# Tuning the band gap of KNbO3 (P4mm) by biaxial strain in the (001) plane

For KNbO3 (P4mm), the biaxial strain in the (001) plane that gives a band gap of 1.534 eV, within 0.008 eV, is sought with LDA calculations in FLEUR MaX-R8.1. Only the settings 0, +0.75, +1.5 and +2.25 % are available for runs.

Starting at 0 % gives 1.558 eV. The first run used the extreme setting and gave a value that is too high, so only settings on one side remain. The next is +1.5 %, which gives 1.479 eV.

A straight line through the last two runs reaches the target at about +0.46 %. The nearest available setting, +0.75 %, gives 1.518 eV. The search ends without a match. The target of 1.534 eV falls between the results for 0 % and +0.75 %, both outside tolerance. +0.75 % comes closest with 1.518 eV, and linear interpolation puts the target at about +0.45 %.

Every run described, listed in order:

| strain (%) | band gap (eV) |
|---|---|
| 0 | 1.558 |
| 1.5 | 1.479 |
| 0.75 | 1.518 |